## Finding a chosen elastic constant C13 among crystals that contain indium

Which of 9 crystals that contain indium has an elastic constant C13 of 31.58 GPa, within 2.00 GPa? The elastic constant C13 is calculated for one candidate at a time. The calculations use CHGNet 0.3.0 in the chgnet package.

Each candidate's mean nearest-neighbour distance comes from an earlier calculation. The table gathers these values.

\begin{tabular}{lrr}
\hline
candidate & structure & mean nearest-neighbour distance (Å) \\
\hline
GaInSb2 & P3m1 & 2.74 \\
Mn2InBiO6 & R3 & 2.05 \\
ScIn3N4 & R3m & 2.16 \\
InAlN2 & P3m1 & 1.97 \\
AlIn3N4 & R3m & 2.07 \\
InAgMo2O8 & I-4 & 1.91 \\
InP & wurtzite & 2.58 \\
TaInAg2O5 & P4mm & 2.11 \\
BaIn2As2 & P6\_3/mmc & 2.90 \\
\hline
\end{tabular}

The choice is guided by earlier results. In crystals that contain indium, the mean nearest-neighbour distance and the elastic constant C13 mostly move in opposite directions. A larger mean nearest-neighbour distance points to a lower elastic constant C13.

Mn2InBiO6 is calculated first. The result is 65.29 GPa. The value is too high. The next crystal, InP, has a larger mean nearest-neighbour distance: 2.58 Å. It gives 30.34 GPa. The value lies within the tolerance. The crystal we wanted has been found.